Using SIESTA with WC, the density was computed candidate by candidate to find which of 12 crystals that contain hafnium comes to 5.741 g/cm³ within 0.300 g/cm³.

Below, the candidates are listed together with their mean atomic mass, which is known beforehand.

```
candidate	mean atomic mass (u)
HfTiTaN3 (P3m1)	74.89
HfNiSi2 (Pmn2_1)	73.34
HfTiO4 (I4_1/a)	48.39
HfO2 (P4_2/mnm)	70.16
Zr2HfTiO8 (Cm)	44.73
HfZn2 (cubic Laves)	103.08
KYHf2Te6 (Amm2)	125.06
HfTi3S2O6 (C2/m)	40.18
Hf2NiCu (Amm2)	119.80
Hf3Ta5Si8 (Pm)	104.06
ZrHf2C3 (I4/mmm)	80.71
ZrHfTi2S8 (P2)	51.83
```

The choice of candidates was guided by earlier results for crystals that contain hafnium, in which those with a higher mean atomic mass mostly show a higher density. The search opens with HfZn2, whose density comes out at 11.004 g/cm³. Too high. A crystal with a lower mean atomic mass is chosen, HfTiO4 (48.39 u), and gives 7.649 g/cm³. As the value is above the target, HfTi3S2O6 is chosen next for its lower mean atomic mass of 40.18 u, and it gives 5.282 g/cm³. The linear estimate based on the last two results is a mean atomic mass of about 41.77 u. Of the candidates not yet calculated, Zr2HfTiO8 (44.73 u) lies nearest and yields 5.517 g/cm³. Hence this crystal is the one being looked for, and no further candidates need to be examined.